This section searches 8 crystals of space group C2 for one with a volume per atom of 29.9 Å³ to within 0.4 Å³, calculating the volume per atom of each candidate in turn with PBEsol in VASP. Known mean atomic mass of the candidates:

```
candidate    mean atomic mass (u)
MgV2ZnF10                      27
TiTaSi2Ge2                     72
Hf3Si3As8                      87
Al2Ga2P3Cl3                    39
Si5SnC6                        28
Al2Ga2InSb5                    92
HfTaSi2Ge2                     93
Nb6As5P                        80
```

The selection uses a trend seen in earlier results for crystals of space group C2: a higher mean atomic mass mostly comes with a larger volume per atom.

The first candidate is Si5SnC6. Its volume per atom comes out as 11.1 Å³.

This is too low, so a crystal with a higher mean atomic mass is next: Al2Ga2InSb5, with a mean atomic mass of 92 u. It gives 30.0 Å³.

This meets the target within the tolerance, and the search among the crystals ends here.